Sought among 14 crystals that contain potassium: a band gap of 9.6 eV, within 0.3 eV. Candidates are calculated one at a time with HSE06 in VASP. Prior structure relaxation: PBEsol. Mean atomic mass, already known, for each candidate:

| candidate | mean atomic mass (u) |
|---|---|
| CsKPt4Se6 (R3m) | 118.85 |
| KMgF3 (cubic perovskite) | 24.08 |
| KCl (rock salt) | 37.27 |
| Rb2KCrF6 (Fm-3m) | 37.60 |
| K2HfF6 (C2/c) | 41.19 |
| KLaTi2O6 (Fm-3m) | 36.97 |
| KInTe2 (I4/mcm) | 102.28 |
| RbKMnF4 (I4mm) | 36.50 |
| K2ClF (P4/mmm) | 33.16 |
| K3LiCr2O8 (P-3m1) | 25.44 |
| KAlO2 (Fd-3m) | 24.52 |
| CsK3S6 (Cm) | 44.26 |
| K3LiGe4 (Pnma) | 51.84 |
| KPt2Se3 (R-3m) | 111.03 |

Previous results for crystals that contain potassium mostly pair a higher mean atomic mass with a smaller band gap, and candidates are chosen accordingly.

1. Rb2KCrF6 first. Its band gap comes out as 6.0 eV.
2. Since the target is undershot, the next candidate is KAlO2, whose mean atomic mass is lower at 24.52 u, and it returns 4.5 eV.
3. The result for KAlO2 runs against the rule of thumb, showing that more than mean atomic mass matters. The search continues. Since the result falls short, the next pick has a lower mean atomic mass: KMgF3 at 24.08 u, yielding 9.5 eV.

This crystal is the one looked for, and the search ends here.